The question is which of 12 crystals of space group Cmm2 has a formation energy of -2.515 eV/atom, within 0.080 eV/atom. The formation energy is calculated for one candidate at a time, with PBEsol in VASP.

The table below gives the mean nearest-neighbour distance for each candidate. These values come from earlier calculations.

| candidate | mean nearest-neighbour distance (Å) |
|---|---|
| Ca3CdI2N2 | 2.424 |
| AlGa3As2N2 | 2.100 |
| Nb2MoO8 | 1.848 |
| TaNbW2Si8 | 2.630 |
| FeCu3Se2S2 | 2.257 |
| SiGe2SnO8 | 1.852 |
| AlGa3Sb2N2 | 2.131 |
| Sc5In3N8 | 2.227 |
| TaVW2O8 | 1.952 |
| AlGa3P2N2 | 2.070 |
| WGe2PbO8 | 1.945 |
| ZrWGe2O8 | 1.943 |

Within crystals of space group Cmm2, crystals with a larger mean nearest-neighbour distance mostly show a higher formation energy. This comes from earlier results. It guides which candidate we try. We start with TaVW2O8. The calculation gives -2.303 eV/atom. The value is too high. We therefore choose a crystal with a smaller mean nearest-neighbour distance. That crystal is SiGe2SnO8, with 1.852 Å. It gives -1.979 eV/atom. The value for SiGe2SnO8 went away from the target. This contradicts the rule of thumb. The mean nearest-neighbour distance is only part of the picture. The search goes on from here. Since the result is too high, the next candidate has a smaller mean nearest-neighbour distance. It is Nb2MoO8, whose mean nearest-neighbour distance is 1.848 Å. The calculation gives -2.480 eV/atom. The result lies within the tolerance. So this is the crystal sought.